The question here is which of 12 crystals of four elements has a longitudinal speed of sound of 3.187 km/s, within 0.200 km/s. We calculate the longitudinal speed of sound for one candidate at a time, using PET-OMAD-S+D3(BJ) in UPET.

We start from results that are already available. Earlier calculations give the following values of mean nearest-neighbour distance for the candidates.

```
candidate           mean nearest-neighbour distance (Å)
NaAlSi2N4 (I-4)                                    1.82
ScAl3B4N8 (Pm)                                     1.64
MgZnCd2Se4 (Amm2)                                  2.49
Sc5GaIn2N8 (Cm)                                    2.19
GaBiSeO6 (P312)                                    1.89
Zn2CdHg2Te5 (Imm2)                                 2.69
Mg2Cd2TeS3 (R3m)                                   2.48
GaIn2Sb2As (Imm2)                                  2.58
In4SbAs2P (P-42m)                                  2.59
InCd2AgSe4 (I-42m)                                 2.58
Al2Ga4P5N (C2)                                     2.17
ScAlIn2N4 (Cm)                                     1.99
```

In crystals of four elements, as earlier results show, the longitudinal speed of sound mostly decreases as the mean nearest-neighbour distance becomes larger. This served as our guide in the search.

For InCd2AgSe4, the first candidate, the calculated longitudinal speed of sound is 3.558 km/s.

The result is above the target. We therefore pick In4SbAs2P, whose mean nearest-neighbour distance is larger at 2.59 Å, and obtain 3.985 km/s.

Against expectation, In4SbAs2P took us further from the target. The mean nearest-neighbour distance is clearly not the only factor, so we keep searching. Since the value is too high, the next choice is Zn2CdHg2Te5, with a larger mean nearest-neighbour distance of 2.69 Å. Its result is 3.152 km/s.

That matches the target of 3.187 km/s, and the search stops after three runs.